Runs with MACE-MPA-0+D3(BJ) in MACE search for the share of Zr replaced by Sn that brings the lattice parameter a of Zr3GeO8 (I-42m) to 5.0232 Å, within 0.0050 Å. At 0, 33.3, 66.7 and 100 % a run is possible, and at no other setting.

At 66.7 %, the first result is 5.0143 Å.
Below target. A second run at 0 % is needed to see the direction, and it gives 5.0522 Å.
With the target bracketed by 0 % and 66.7 %, 33.3 % is tried next. Result: 5.0388 Å.
Between 33.3 % and 66.7 %, two neighbouring settings, the result passes 5.0232 Å. Neither is close enough. 66.7 % is nearest, with 5.0143 Å. By a straight line, the target would be reached at about 55 %.